**Which of the crystals of space group P3m1 reaches the target volume per atom**

The target is a volume per atom of 17.2 Å³, within 0.5 Å³, among 11 crystals of space group P3m1. We evaluate the candidates singly with LDA in GPAW 26.7.0. The known mean atomic mass of all candidates appears in the table below.

```json
[
  {"candidate": "Si2GeC", "mean atomic mass (u)": 35.2},
  {"candidate": "InB2As2P", "mean atomic mass (u)": 52.9},
  {"candidate": "Zn2BeS3", "mean atomic mass (u)": 39.3},
  {"candidate": "InAuSe2", "mean atomic mass (u)": 117.4},
  {"candidate": "Ge2Pb3C", "mean atomic mass (u)": 129.8},
  {"candidate": "NaBSe2", "mean atomic mass (u)": 47.9},
  {"candidate": "HgPbSeS", "mean atomic mass (u)": 129.7},
  {"candidate": "Si3C", "mean atomic mass (u)": 24.1},
  {"candidate": "NbGeC2", "mean atomic mass (u)": 47.4},
  {"candidate": "Al2GaSb2P", "mean atomic mass (u)": 66.4},
  {"candidate": "Ge2PbTe2Se", "mean atomic mass (u)": 114.4}
]
```

Among crystals of space group P3m1, a higher mean atomic mass mostly goes with a larger volume per atom, according to earlier results. The search uses this to pick the next candidate. For HgPbSeS, the first candidate, we obtain a volume per atom of 30.6 Å³. The result exceeds the target. We therefore pick Zn2BeS3, whose mean atomic mass is lower at 39.3 u, and obtain 16.9 Å³. That matches the target of 17.2 Å³, and the search stops after two runs.